**Finding a crystal with a set band gap among crystals that contain bismuth**

Question: which of 14 crystals that contain bismuth reaches a band gap of 1.22 eV, within 0.10 eV? I compute candidates one by one using r2SCAN+D3(BJ) in the unnamed plane-wave code. The crystal structures were relaxed beforehand with PBE+D3(BJ). The table shows the mean atomic mass, which is known for all candidates.

```
candidate     structure  mean atomic mass (u)
BiSb3Se5S            Cm                   100
BiAsF10            P4/m                    39
InBi2SbTe6           Cm                   142
AuBiH4             Cmmm                    68
BiSb3Te5S            Cm                   124
BiSb3Te3Se2S         Cm                   115
InBiTe3            C2/m                   141
ScBi3Te2Se          R3m                   144
BiF5               I4/m                    51
BiSbS3               Cm                    85
BiSb3Te2Se3S         Cm                   110
Bi3SbTe5Se           Cm                   147
AuBiCl4            Cmmm                    91
AuBiF4             Cmmm                    80
```

Guide for the choice: in earlier results for crystals that contain bismuth, crystals with a higher mean atomic mass have mostly had a smaller band gap.

The search begins with BiSb3Te5S, with a band gap of 0.30 eV.

The result is below the target. Next is AuBiCl4, whose mean atomic mass is lower at 91 u. It gives 1.16 eV.

This is the crystal I was looking for, so the search ends here.